Which of the crystals that contain tungsten has the wanted formation energy

The task is to find, among 10 crystals that contain tungsten, one with a formation energy of -0.3736 eV/atom, within 0.0200 eV/atom. Candidates are calculated one by one with PBE+D3(BJ) in VASP. The volume per atom of every candidate has been calculated before. These values appear in the table.

| candidate | structure | volume per atom (Å³) |
|---|---|---|
| NbW2SeS5 | Cm | 18.0 |
| W4Se3S5 | Pm | 18.4 |
| VWMo2S8 | Cm | 17.0 |
| W3MoSe8 | Pmm2 | 19.8 |
| ZrTaW2Se8 | Pmm2 | 21.2 |
| W2TeS3 | Imm2 | 19.3 |
| TaWTe2Se2 | P-6m2 | 22.5 |
| NbReW2S8 | P3m1 | 17.6 |
| W3MoTe8 | Pm | 24.7 |
| VWSe2S2 | P3m1 | 18.2 |

Earlier work on crystals that contain tungsten links volume per atom to formation energy. A larger volume per atom mostly comes with a higher formation energy. The choice of candidates follows this. We start with NbReW2S8, which gives -0.8575 eV/atom. Below target. We move to a larger volume per atom and calculate TaWTe2Se2, at 22.5 Å³. This gives -0.3661 eV/atom. This is within the tolerance. The search is complete.